Which biaxial strain in the (0001) plane gives CdSe (wurtzite) a density of 5.601 g/cm³, allowing 0.009 g/cm³? The answer comes from calculations with PBEsol, run in GPAW 26.7.0. Runs can only be done at -0.75, 0, +0.75 and +1.5 %. Nothing in between is available.

The search begins at -0.75 %, with a result of 5.719 g/cm³. We know that stretching a crystal usually lowers its density. With the value so far too high, the next setting to try is +0.75 %. It gives 5.626 g/cm³. The linear estimate from the last two runs puts the target near +1.15 %. We run at +1.5 %, the closest setting, and obtain 5.582 g/cm³. Neither +0.75 % nor +1.5 %, adjacent among the available settings, gives a result within the tolerance, although their results enclose 5.601 g/cm³. The closer of the two is +1.5 % with 5.582 g/cm³. A linear estimate places the crossing at about +1.18 %.